Calculations with LAK in VASP were used to find at which pressure the mean nearest-neighbour distance of CoSbO3 (P4mm) came to 1.9504 Å, within 0.0010 Å. The runs were restricted to the following settings: 0, 3, 6 and 9 GPa.

The run at 0 GPa came first and gave 1.9627 Å.

The result up to this point was too high. Because pressure usually brings the atoms closer together, the setting was changed to 3 GPa. This gave 1.9562 Å.

The straight line through the two most recent results crossed the target near 5.7 GPa. At 6 GPa, the nearest available setting, the result was 1.9497 Å.

The target of 1.9504 Å was thereby met within the tolerance, and the search ended after three runs.

The runs described above are listed below in the order in which they were made.

| pressure (GPa) | mean nearest-neighbour distance (Å) |
|---|---|
| 0 | 1.9627 |
| 3 | 1.9562 |
| 6 | 1.9497 |